The biaxial strain in the (001) plane at which Ti2TaAl3Co6 (Pmm2) reaches a target volume per atom

This section looks at the volume per atom of Ti2TaAl3Co6 (Pmm2). We look for the biaxial strain in the (001) plane where it equals 12.875 Å³, within 0.008 Å³. All runs use MACE-MPA-0 in MACE. The runs are limited to 0, +0.5, +1 and +1.5 %.

We begin with a run at +1.5 %. It gives 12.923 Å³. The value so far is too high. We know that stretching a crystal usually gives it more volume. So the next run used +0.5 %. It gave 12.825 Å³. The last two runs give a linear estimate of about +1.01 %. The nearest available setting is +1 %. It gives 12.875 Å³. This result is within the tolerance. The search took three runs in total.